This exercise finds the biaxial strain in the plane normal to [110] giving MgO (rock salt) a shortest interatomic distance of 2.120 Å, within 0.003 Å. All runs are PBEsol calculations in the unnamed plane-wave code. The calculations can be set up for the following settings and no others: -2.34, -1.63, 0 and +1.98 %.

Starting at -2.34 % gives 2.058 Å.

It is known that stretching a crystal usually moves its atoms apart. The value so far is too low, so the next run uses -1.63 %, with a result of 2.073 Å.

A straight line through the last two runs reaches the target at about +0.59 %. The nearest available setting is 0 %, which gives 2.107 Å.

The direction was right, the step too short. Going further to +1.98 % gives 2.120 Å.

The result lies within the tolerance, and the target of 2.120 Å is met after four runs.

The following table summarizes every run in the order in which it was performed.

\begin{tabular}{lr}
\hline
strain (\%) & shortest distance (Å) \\
\hline
-2.34 & 2.058 \\
-1.63 & 2.073 \\
0 & 2.107 \\
1.98 & 2.120 \\
\hline
\end{tabular}